In this section I try to find which of 8 crystals of space group P4/mmm that contain fluorine has an electronic permittivity of 2.988 to within 0.030, calculating the electronic permittivity of one candidate after another with PBE in VASP.

The table below gives the band gap for each candidate, taken from earlier calculations.

\begin{tabular}{lr}
\hline
candidate & band gap (eV) \\
\hline
CaZnF4 & 4.1 \\
BaCdF4 & 3.8 \\
CaCdF4 & 4.0 \\
CsAgF2 & 1.5 \\
YHF2 & 4.1 \\
SrCdF4 & 3.9 \\
CaMgF4 & 6.1 \\
Ag2ClF & 0.3 \\
\hline
\end{tabular}

For crystals of space group P4/mmm that contain fluorine, earlier results indicate that a larger band gap usually goes together with a lower electronic permittivity. This helped in deciding which candidate to try.

I started with SrCdF4, and its electronic permittivity comes out as 2.498. Because the last result is too low, BaCdF4 was taken next, as its band gap of 3.8 eV is smaller, and the calculation gives 2.594. As this is too low, a crystal with a smaller band gap was needed, so CsAgF2 (band gap of 1.5 eV) came next and gave 2.986. This is close enough to the target of 2.988, so this crystal is the one that was sought, found after three runs.